Search for a target formation energy among crystals that contain magnesium

Among 12 crystals that contain magnesium, we searched for one with a formation energy of -0.8175 eV/atom to within 0.0800 eV/atom. Each candidate was calculated in turn with PBE as implemented in VASP 6.6.1.

Earlier calculations provide the volume per atom for every candidate. These values are given in the following table.

```json
[
  {"candidate": "YMg2NbO6", "structure": "Cc", "volume per atom (Å³)": 13.3},
  {"candidate": "Mg2AsI", "structure": "R3m", "volume per atom (Å³)": 33.1},
  {"candidate": "Mg2Cd2HgTe5", "structure": "P3m1", "volume per atom (Å³)": 35.7},
  {"candidate": "MgCu3SeS3", "structure": "Pm", "volume per atom (Å³)": 19.9},
  {"candidate": "MgNiO2", "structure": "P3m1", "volume per atom (Å³)": 9.5},
  {"candidate": "Mg3Zn3SeS5", "structure": "P3m1", "volume per atom (Å³)": 22.2},
  {"candidate": "Mg2Zn3Cd2O7", "structure": "R3m", "volume per atom (Å³)": 13.6},
  {"candidate": "MgCuO2", "structure": "Pmn2_1", "volume per atom (Å³)": 12.0},
  {"candidate": "Mg4ZnO5", "structure": "R-3m", "volume per atom (Å³)": 9.7},
  {"candidate": "MgCuSeS", "structure": "Pmm2", "volume per atom (Å³)": 22.1},
  {"candidate": "TmMg9Co2", "structure": "P6/mmm", "volume per atom (Å³)": 20.4},
  {"candidate": "MgCd4O5", "structure": "R-3m", "volume per atom (Å³)": 12.9}
]
```

Earlier results for crystals that contain magnesium show that those with a larger volume per atom mostly have a higher formation energy. This trend guides the choice of candidates.

We started with YMg2NbO6, which gave -2.8852 eV/atom. The value was too low. The next candidate, Mg2Cd2HgTe5, has a larger volume per atom of 35.7 Å³, and it gave -0.5574 eV/atom. A linear estimate based on the last two results points to a volume per atom of about 33.2 Å³. The next candidate was therefore Mg2AsI, at 33.1 Å³, which gave -0.6496 eV/atom. Since the value was above the target, we chose a crystal with a smaller volume per atom. The choice was Mg3Zn3SeS5, at 22.2 Å³, which gave -1.0853 eV/atom. The search ended without a match. Given the results so far and the rule that guided the search, the wanted crystal should have a volume per atom between 22.2 Å³ and 33.1 Å³. None of the untried candidates falls within this interval. The closest result was that of Mg2AsI, at -0.6496 eV/atom.